**Finding the biaxial strain in the (001) plane that gives YBiSbBrO4 (I4/mmm) a target volume per atom**

The volume per atom of YBiSbBrO4 (I4/mmm) depends on the biaxial strain in the (001) plane. Which biaxial strain in the (001) plane gives 17.094 Å³, within 0.020 Å³? PET-OMat-S calculations in UPET are used to find out. Runs are available only at -0.75, 0, +0.75 and +1.5 %.

First run: 0 %, giving 17.262 Å³.

The value is too high, and stretching a crystal usually gives it more volume. So -0.75 % comes next. It gives 17.105 Å³. This is within the tolerance. The search ends.